The question was at which biaxial strain in the (001) plane the in-plane stress of VMnPN (Cc) reaches 3.967 GPa, within 0.400 GPa. We answered it with LDA calculations in SIESTA 5.4.2. Only the settings -1.6, -0.8, +0.8 and +1.6 % were available for the runs.

At +0.8 %, the first calculation gave 1.923 GPa.

Because more stretching needs more tensile stress and the last result was too low, the next setting followed directly: +1.6 %. Its run gave 3.742 GPa.

This was within the tolerance, so the search ended after two runs.